### The strain along [001] under uniaxial stress that gives InCuSn2O6 (Pmm2) a chosen density

Task: find the strain along [001] under uniaxial stress at which the density of InCuSn2O6 (Pmm2) reaches 6.192 g/cm³, within 0.010 g/cm³. Calculations with PBEsol in the unnamed plane-wave code answer this. At -2.4, -1.2, 0, +1.2 and +2.4 % a run is possible, and at no other setting.

The first run, at 0 %, gives 6.133 g/cm³. Current value: too low. It is known that stretching a crystal usually lowers its density. Accordingly, −2.4 % comes next and gives 6.235 g/cm³. By a linear estimate, the target lies near −1.4 %. The next run uses the nearest setting, −1.2 %, and returns 6.186 g/cm³. Here the search ends, since the result is within the tolerance.